I look among 15 films with (11-20) faces that contain tellurium for one with an ionisation energy of 5.23 eV, to within 0.04 eV. Each candidate is calculated in turn with PBEsol in the unnamed code. The band gap of every candidate is known from earlier calculations. I list them here.

| candidate | crystal structure | film | band gap (eV) |
|---|---|---|---|
| Zn5Te2Se2S(11-20) | R3m | 8.1 Å | 1.83 |
| HgCdTe2(11-20) | P3m1 | 4.6 Å | 1.93 |
| GaHgSbTe(11-20) | R3m | 11.1 Å | 0.64 |
| ZnCdTe2(11-20) | P3m1 | 13.3 Å | 1.49 |
| Zn2Cd3Te3S2(11-20) | R3m | 6.4 Å | 1.67 |
| CdPb3Te4(11-20) | R-3m | 11.2 Å | 0.63 |
| MgZn4Te5(11-20) | R3m | 6.5 Å | 1.58 |
| GaBiTeO6(11-20) | P312 | 5.2 Å | 2.14 |
| GeSnTe2(11-20) | R3m | 8.6 Å | 0.45 |
| MgZnHgTe3(11-20) | P3m1 | 11.2 Å | 1.25 |
| ZnHgTeSe(11-20) | P3m1 | 8.5 Å | 1.22 |
| ZnSnTeSe(11-20) | R3m | 8.1 Å | 1.01 |
| Zn2BeTeSe2(11-20) | P3m1 | 6.0 Å | 1.68 |
| Mg2CdHgTe4(11-20) | P3m1 | 9.2 Å | 1.66 |
| Zn2Cd2TeS3(11-20) | P3m1 | 6.1 Å | 1.82 |

Among films with (11-20) faces that contain tellurium, a larger band gap has mostly gone with a higher ionisation energy in earlier results, so I let the band gap guide my choice.

Run 1 is CdPb3Te4(11-20), giving 4.72 eV.

Below target, so I go to ZnSnTeSe(11-20), with a larger band gap of 1.01 eV, and get 4.74 eV.

Since the value is too low, I pick ZnCdTe2(11-20), whose band gap is larger at 1.49 eV. Result: 5.23 eV.

This is the crystal sought. Search finished after three runs.